This section describes how I searched 10 crystals of space group P4/mmm for an effective electron mass of 0.248 mₑ (within 0.010 mₑ), computing the effective electron mass for each candidate in turn with LDA in VASP. Each candidate's band gap was already available from earlier calculations. I list them here.

| candidate | band gap (eV) |
|---|---|
| SrCaZr2O6 | 3.3 |
| SrCaHf2O6 | 3.6 |
| K2TaSbO6 | 0.9 |
| Al5GaN6 | 2.8 |
| SrHf2ZnO6 | 0.3 |
| ZrGe2SnO6 | 1.6 |
| Tl2IBr | 1.1 |
| Ba4Sn5PbO15 | 1.2 |
| BaSrHf2O6 | 3.6 |
| SrCaTi2O6 | 1.8 |

For crystals of space group P4/mmm, earlier calculations show that the effective electron mass mostly rises with the band gap: a larger band gap usually comes with a larger effective electron mass. This guided my choice.

The effective electron mass of SrCaZr2O6, the first candidate, is 0.481 mₑ.

The value is above the target. Moving to a smaller band gap, I calculated K2TaSbO6, whose band gap is 0.9 eV, and found 0.252 mₑ.

That is within the tolerance of the target, and I stopped the search at this crystal.